At what strain along [111] under uniaxial stress does the phonon-limited resistivity at 300 K of HfN (rock salt) come to 15.35 μΩ cm, within 0.05 μΩ cm? To answer this, we carried out r2SCAN calculations with the unnamed code. Runs could be performed only at -0.8, 0, +0.8 and +1.6 %.

Starting at +0.8 %, we obtain 15.85 μΩ cm.

This is too high, and a single run does not show in which direction to move, so a second run was made at 0 %. It gives 15.55 μΩ cm.

Fitting a straight line to the last two points gives an estimate of about −0.53 %. The next run is at the nearest available setting, −0.8 %, and gives 15.33 μΩ cm.

With this, the target of 15.35 μΩ cm is met within the tolerance, and the search is finished after three runs.